### Search of sheets that contain bismuth for a wanted ionisation energy

Which of these 11 sheets that contain bismuth has an ionisation energy of 5.134 eV, give or take 0.100 eV? One candidate at a time, PBE+D3(BJ) calculations in GPAW 26.7.0 answer that.

Earlier calculations give the band gap of every candidate, listed below.

```
candidate	form	band gap (eV)
LiBiCl4	single layer	2.89
ScBi2SbTe4Se2	2 layers	0.74
Bi2Sb4Te6Se3	2 layers	0.43
Bi2SbAsTe5Se	single layer	0.54
BiBr3	2 layers	2.83
BiSbTe3	turned 180°, Te over a deeper Te	0.51
Bi2TeSe2	3 layers	0.63
LaBiS2O	single layer	0.86
Bi2BrClO2	single layer	2.56
BiSbTeSe2	parallel, Se over Te	0.56
Bi2Se3	3 layers	0.38
```

For sheets that contain bismuth, earlier results suggest that a larger band gap usually comes with a higher ionisation energy, so the choice follows that trend.

I began with Bi2SbAsTe5Se and got an ionisation energy of 4.981 eV. Since the result is below the target, I picked ScBi2SbTe4Se2, with a larger band gap of 0.74 eV, and got 5.201 eV. ScBi2SbTe4Se2 meets the target with 5.201 eV, after two runs.